We look for the strain along [010] under uniaxial stress at which HfSnO4 (Cmmm) has a transverse strain of -0.225 % (to within 0.030 %), using MACE-MPA-0 in MACE. Runs can be performed at -2, -1, +1 and +2 %, but not at any intermediate setting.

Starting at -2 %, we obtain 0.269 %. So far the value is too high. We know that a crystal that is stretched in one direction usually shrinks across it, so the search continues with +1 % and obtains -0.123 %. Drawing a straight line through the latest two points puts the target near +1.8 %. At +2 %, the closest setting, the result is -0.237 %. The result falls within the tolerance, and no further runs are needed.